Here is a search problem. For Si7SnC8 (P3m1), at which biaxial strain in the (0001) plane does the minimum direct gap come to 2.97 eV within 0.03 eV? The runs use r2SCAN in VASP. Keep in mind that results can be obtained for -1.6, -0.8, 0, +0.8 and +1.6 % only, so those are the settings we can check.

We start at −0.8 %. The result is 2.64 eV.
We are below the target and need a second point to find the direction. At +0.8 %, the result is 2.99 eV.
We are within the tolerance now, and the search stops.
To hit 2.97 eV exactly, interpolation between the runs suggests a setting of about +0.709 %.